This search looks for the share of Si replaced by Pb that brings the density of SiGeSn2 (P-4m2) to 5.783 g/cm³ within 0.060 g/cm³. All runs use PBE in the unnamed code. Runs are possible only at the following settings: 0, 33.3, 66.7 and 100 %.

The search begins at 100 %, which gives 6.133 g/cm³.

Starting from an end setting gave a result that is too high. The search therefore proceeds in the one direction left open, to 66.7 %, where the result is 5.785 g/cm³.

Being within the tolerance, this result concludes the search.